**Locating a desired value of band gap among crystals of space group R-3m**

Among 10 crystals of space group R-3m, a crystal with a band gap of 0.9 eV, within 0.1 eV, was sought by calculating the band gap of one candidate after another with rSCAN in GPAW. The crystal structures used in these calculations had previously been relaxed with PBE. Each candidate's mean atomic mass, which is known in advance, appears in the following table.

```
candidate   mean atomic mass (u)
ScCuTe2                       91
In2SbP                        96
Si3Ge3N8                      30
K6CrRhF12                     31
ScAuF4                        53
CuPt                         129
AlGa                          48
MgMn3Cu2O8                    32
MgZnO2                        30
GeSn                          96
```

The choice was guided by earlier results for crystals of space group R-3m, in which a higher mean atomic mass usually accompanied a smaller band gap. For MgZnO2, the first crystal calculated, the band gap is 3.1 eV. Too high a value calls for a higher mean atomic mass, so In2SbP, with 96 u, follows and gives 0.0 eV. As the value is below the target, ScAuF4 is chosen next for its lower mean atomic mass of 53 u, and it gives 0.9 eV. Its result meets the target of 0.9 eV within the tolerance, which identifies it as the crystal sought.